Aim: find among 9 crystals that contain indium one whose shear modulus is 24.26 GPa, within 2.00 GPa. Candidates are run one by one with PET-OMAD-S in UPET.

For each candidate, the mean nearest-neighbour distance from previous calculations is listed below.

\begin{tabular}{lr}
\hline
candidate & mean nearest-neighbour distance (Å) \\
\hline
InRh (CsCl type) & 2.7612 \\
ScAlInN3 (C2/c) & 2.1305 \\
AlGa2InS6 (R3) & 2.3957 \\
Al4GaInP6 (C222) & 2.3785 \\
In6SbAs2P3 (P-4m2) & 2.5963 \\
In7Sb3As3P (Imm2) & 2.6734 \\
In5As2PN2 (R3m) & 2.3555 \\
Al3GaIn4N8 (P3m1) & 1.9747 \\
YGa4InN6 (Cm) & 1.9831 \\
\hline
\end{tabular}

Previous results suggest that, for crystals that contain indium, the shear modulus is mostly lower where the mean nearest-neighbour distance is larger. Candidates are picked with this in mind.

The calculation for Al4GaInP6, the first candidate, gives 39.65 GPa. Since that is too high, In6SbAs2P3 is run next for its larger mean nearest-neighbour distance (2.5963 Å). It gives 25.13 GPa. That is the one. Two runs in all.